## Finding the pressure that gives Al4Ga2Sb3N3 (P3m1) the wanted change in volume per atom

We want to find the pressure at which Al4Ga2Sb3N3 (P3m1) has a change in volume per atom of -0.739 %, give or take 0.100 %. To find it, we run r2SCAN+rVV10 in the unnamed plane-wave code. We can only run the calculation at a fixed set of settings, namely 0.5, 1, 1.5 and 2 GPa.

We start at 1 GPa and get -1.442 %. The result is too low. To find out which direction helps, we make a second run at 0.5 GPa, which comes out at -0.746 %. This result is within the tolerance, which ends the search.